We run SevenNet with SevenNet-0+D3(BJ) on W2Te2SeS (P3m1) and change the biaxial strain in the (0001) plane until the density lands on 9.61 g/cm³, within 0.04 g/cm³. Here the calculations cover -3, -1.5, 0, +1.5 and +3 % and no other settings.

Running first at 0 %, we get 9.45 g/cm³. Right now we are too low. Here the physics helps: stretching a crystal usually lowers its density. That points us to -1.5 %, which gives 9.62 g/cm³.

That falls inside the tolerance around the target, and we are done after two runs. An interpolation between the runs gives about -1.41 % for exactly 9.61 g/cm³.